Matching the volume per atom to a target across crystals of space group P-3m1

Task: among 8 crystals of space group P-3m1, find one with a volume per atom of 19.36 Å³ ± 0.60 Å³. Each candidate is calculated separately with r2SCAN in VASP 6.6.1.

The mean atomic mass of each candidate, known beforehand, is listed below.

```
candidate   mean atomic mass (u)
Ba2MnCoO6                     48
Zr2HfS6                       61
Co2RuSi6                      43
ZnCu2O3                       40
Mg2ZnTeSe2                    67
Ba3P2S8                       56
HfNbN2                        75
Ce2TeS2                       94
```

Earlier results for crystals of space group P-3m1 show that those with a higher mean atomic mass mostly have a larger volume per atom. This guides the choice of candidates.

The calculation for Ba2MnCoO6, the first candidate, yields 13.38 Å³.

Below the target. Next is Zr2HfS6, whose mean atomic mass is higher at 61 u, with a result of 19.46 Å³.

This is the crystal that was looked for. Total: two runs.